Progress on adjusting biaxial strain in the (0001) plane to bring the minimum direct gap of HfNCl (R-3m) to a target value

At which biaxial strain in the (0001) plane does HfNCl (R-3m) reach a minimum direct gap of 2.737 eV, within 0.007 eV? We settle this with r2SCAN+rVV10 calculations done in VASP 6.6.1. We did not relax the structures with the same method. They had been relaxed with PBE+D3(BJ) before these calculations. The setup allows runs at 0, +0.5, +1 and +1.5 % only, and nothing in between.

At +0.5 %, the starting point, the result is 2.825 eV.

Too high, and with one run we do not know in which direction to change the setting. The second run, at +1.5 %, gives 2.739 eV.

This result is inside the tolerance, so the search is complete.